The target is a mean nearest-neighbour distance of 1.9984 Å for TiFePbBiO6 (Imm2), with a tolerance of 0.0008 Å. We vary the biaxial strain in the (001) plane and compute each setting with PET-OMat-S in UPET 0.3.1. Runs are possible only at 0, +1, +2 and +3 %, and the search therefore stays within this set.

We start at 0 % and obtain 1.9945 Å.

The current value is too low. Since stretching a crystal usually moves its atoms apart, the search moves to +2 %, which gives 2.0039 Å.

A straight line through the two latest runs points to about +0.8 %. The closest available setting, +1 %, returns 1.9988 Å.

That meets the tolerance, so no further run is needed.